Among 10 crystals of space group P3m1 that contain sulfur, we are looking for one whose band gap is 1.255 eV, to within 0.050 eV. Each candidate is calculated in turn with PBEsol in GPAW 26.7.0. The crystal structures had been relaxed beforehand with PBE.

Here is the mean atomic mass of each candidate, known before the search begins.

```
candidate	mean atomic mass (u)
Cu3SeS2	55.62
Zn2CdHgS4	71.50
Hg2SeS	128.05
Zn2CdS3	56.56
Mg6TeSe2S3	43.96
Mg3SeS2	36.00
Zn3HgS4	65.62
ZnCdHgS3	79.09
Mg2ZnTe2S	66.88
Hg8Te3SeS4	137.17
```

We can use what earlier results tell us about crystals of space group P3m1 that contain sulfur. In these, the ones with a higher mean atomic mass mostly have a smaller band gap, and this steers the search.

We begin with Zn2CdHgS4, which gives 0.587 eV. That is too low, so next we take a crystal with a lower mean atomic mass: Mg6TeSe2S3, whose mean atomic mass is 43.96 u. It gives 1.264 eV. This is the crystal that meets the target, found after two runs.